Which of these 14 crystals of four elements has a minimum direct gap of 2.182 eV, within 0.200 eV? We find out by calculating one candidate after another with optB88-vdW in SIESTA 5.4.2.

The table lists the mean nearest-neighbour distance of every candidate, taken from earlier calculations.

\begin{tabular}{lr}
\hline
candidate & mean nearest-neighbour distance (Å) \\
\hline
Mg2SiGeN4 (I-4) & 1.875 \\
BaTi2PbO6 (P4/mmm) & 2.155 \\
AlAg2BS4 (I-4) & 2.164 \\
LaLuAl2O6 (R32) & 1.999 \\
La2BeP2Te (P-6m2) & 2.521 \\
SrZrAl2O6 (R32) & 1.976 \\
MgZnHF3 (Cmcm) & 1.858 \\
CsGeI2Br (Pmm2) & 3.020 \\
Sr2SiGeN4 (I-4) & 2.009 \\
Ba2SiGeN4 (I-4) & 2.059 \\
LaTaN2O (Fmmm) & 2.161 \\
Ca2SiGeN4 (I-4) & 1.957 \\
La2MgP2Te (P-6m2) & 2.726 \\
CdPbPF (P4/nmm) & 2.661 \\
\hline
\end{tabular}

Among crystals of four elements, a larger mean nearest-neighbour distance has mostly gone with a smaller minimum direct gap in earlier results, so the search uses that.

First candidate: La2MgP2Te. Its minimum direct gap comes out at 1.520 eV.

Below target. Next is La2BeP2Te, with a smaller mean nearest-neighbour distance of 2.521 Å. Result: 1.709 eV.

On a straight line through the last two points, the target needs a mean nearest-neighbour distance of roughly 2.008 Å. Nearest among those left: Sr2SiGeN4, at 2.009 Å. It gives 3.406 eV.

Above target. Next is AlAg2BS4, with a larger mean nearest-neighbour distance of 2.164 Å. Result: 2.231 eV.

This is the crystal that was sought, with a value matching 2.182 eV.